## Finding the share of As replaced by Sb for a set mean nearest-neighbour distance in Al4As3P (I-42m)

The task is to find the share of As replaced by Sb that brings the mean nearest-neighbour distance of Al4As3P (I-42m) to 2.50 Å, within 0.01 Å. Each run uses PBEsol in GPAW. Runs are possible at 0, 33.3, 66.7 and 100 % only.

The initial setting is 33.3 %, and the result is 2.45 Å. The value is too low, and a single run gives no direction, so the next run uses 66.7 %. It yields 2.47 Å. Continuing the same way, the search tries 100 %, which yields 2.50 Å. This meets the target of 2.50 Å within the tolerance, so no further run follows.